## Finding the strain along [1-100] under uniaxial stress at which ScGa2InO6 (R3) reaches a target transverse strain

Calculations with PBEsol in VASP are used to find the strain along [1-100] under uniaxial stress at which the transverse strain of ScGa2InO6 (R3) equals 0.66 % to within 0.07 %. Only the settings -2, -1, +1 and +2 % were available for the runs.

A first run is made at +2 % and gives -0.68 %. It is known that a crystal that is stretched in one direction usually shrinks across it. With the present value too low, the next run therefore uses +1 %, which yields -0.34 %. From a straight line through the last two points, about -1.9 % should reach the target. Running at the nearest setting, -2 %, gives 0.71 %. The search is complete after three runs, since -2 % gives 0.71 %, which meets the target.